# Which of the crystals that contain aluminium meets a target elastic constant C11

Target: an elastic constant C11 of 348.0 GPa, within 10.0 GPa. Candidates: 10 crystals that contain aluminium. Method: PBE in VASP, one calculation per candidate. Each candidate's formation energy is available from earlier work, summarised here:

| candidate | formation energy (eV/atom) |
|---|---|
| Al4Sb3As (P-4m2) | −0.22 |
| RbAlGeO4 (P6_3) | −2.27 |
| AlGa5As2P4 (P3m1) | −0.26 |
| Li2AlIn (Heusler) | −0.18 |
| InAlSb2 (P3m1) | −0.12 |
| Al3GaO6 (R3) | −2.71 |
| AlGa3InSb5 (R3m) | −0.14 |
| MnAlCoSi (F-43m) | −0.44 |
| Al4Sb2AsP (R3m) | −0.30 |
| Sc4AlN5 (R-3m) | −1.73 |

Among crystals that contain aluminium, a higher formation energy has mostly gone with a lower elastic constant C11 in earlier results. That is used here to pick candidates.

Candidate one is Sc4AlN5, and it gives 412.5 GPa. The result is above the target. Moving to a higher formation energy, we try MnAlCoSi (−0.44 eV/atom), which gives 344.8 GPa. This is the crystal we were looking for, found after two runs.